The aim is to find, among 10 arsenic-doped crystals that contain silicon, one with a substitution energy of 0.61 eV, give or take 0.05 eV. Candidates are calculated one by one with PET-MAD-S 1.6 in UPET. From previous calculations, the change in volume per atom of every candidate is known. The table lists them.

| candidate | crystal structure | defect | change in volume (%) |
|---|---|---|---|
| Pd6SiGe2 | P-6 | As-doped, cell of 27 atoms | 0.18 |
| PdRuSi4 | R-3m | As-doped, cell of 24 atoms | 1.10 |
| NiPdSi | Amm2 | As-doped, cell of 27 atoms | 1.04 |
| Si4GeC2 | R3m | As-doped, cell of 42 atoms | 0.39 |
| Si2Ge5Sn | P3m1 | As-doped, cell of 32 atoms | −1.09 |
| FeSi | CsCl type | As-doped, cell of 32 atoms | 1.20 |
| Si5Ge3C2 | Cm | As-doped, cell of 30 atoms | −0.24 |
| LaCuSi | P6_3/mmc | As-doped, cell of 24 atoms | 0.14 |
| Ni3IrSi4 | Pm | As-doped, cell of 32 atoms | 0.85 |
| Si5GeSn2 | R3m | As-doped, cell of 48 atoms | 0.42 |

For arsenic-doped crystals that contain silicon, earlier data suggest the change in volume per atom and the substitution energy mostly rise together: a larger change in volume per atom usually means a higher substitution energy. This steers the search. The first candidate is As-doped NiPdSi, with a substitution energy of 1.03 eV. The result is above the target. Moving to a smaller change in volume per atom, we try As-doped Ni3IrSi4 (0.85 %), which gives 0.61 eV. That matches 0.61 eV closely enough, so this crystal is the one.